## Selection of crystals of space group I4/mmm by mean nearest-neighbour distance

This search looked among 12 crystals of space group I4/mmm for one with a mean nearest-neighbour distance of 2.866 Å, within 0.050 Å. Candidates were calculated one after another using PBE in VASP 6.6.1.

The mean atomic mass was available for all candidates before the search and is shown in the following table.

```
candidate	mean atomic mass (u)
Ta3Nb4N7	72.32
K2WBr2Cl4	62.63
Na4AsBr	41.13
Ti3Bi4O12	61.66
SnPb4Te5	158.55
GaPt12GeSn2	170.05
HgBi3	206.88
Sr2TiO4	41.01
Nb2Si2C3	39.72
K2NiF4	30.41
CuPt2O3	83.62
Cs5RbBr2O2	94.18
```

In earlier results for crystals of space group I4/mmm, those with a higher mean atomic mass mostly also had a larger mean nearest-neighbour distance, and this trend guided the search. The first calculation, for Nb2Si2C3, gave a mean nearest-neighbour distance of 2.099 Å. Since the value was too low, SnPb4Te5 was calculated next, as its mean atomic mass of 158.55 u was higher. The result was 3.247 Å. The result was above the target, and the next candidate was chosen with a lower mean atomic mass. This was CuPt2O3 (83.62 u), which gave 2.134 Å. The result was below the target, and the next candidate was chosen with a higher mean atomic mass. This was Cs5RbBr2O2 (94.18 u), which gave 3.134 Å. The search ended without a match. Based on the results obtained and the rule that guided the search, the wanted crystal was expected to have a mean atomic mass between 83.62 u and 94.18 u, but none of the untried candidates fell in that range. The closest result was that of Cs5RbBr2O2, at 3.134 Å.